To find the pressure for which the electron mean free path at 300 K of AlRu (CsCl type) is 9.4 nm (within 0.1 nm), I ran a series of PBEsol calculations in the unnamed code. Only 0, 2.5, 5 and 10 GPa can be used as settings.

A first run at 10 GPa results in 9.9 nm. First run: an extreme setting, and the value is too high. There is nothing further out in that direction, so the search moves the other way. 2.5 GPa gives 9.1 nm. A straight line through the last two runs reaches the target at about 5.3 GPa. The nearest available setting is 5 GPa, which gives 9.4 nm. The value is within the tolerance, so the search was complete after three runs.